At which thickness of a film with (010) faces does the density of states near the Fermi level of HfTiN (Cmmm) reach 0.75 states/eV per atom, within 0.01 states/eV per atom? We answer this with calculations using PBEsol in VASP. Settings in between cannot be run. The allowed settings are 3.7, 7.5, 11.2 and 15 Å.

We begin with 11.2 Å. This gives 0.83 states/eV per atom. Too high so far. A single run cannot show the direction. We therefore try 15 Å, which gives 0.75 states/eV per atom. This result matches 0.75 states/eV per atom within the tolerance. So the search is complete.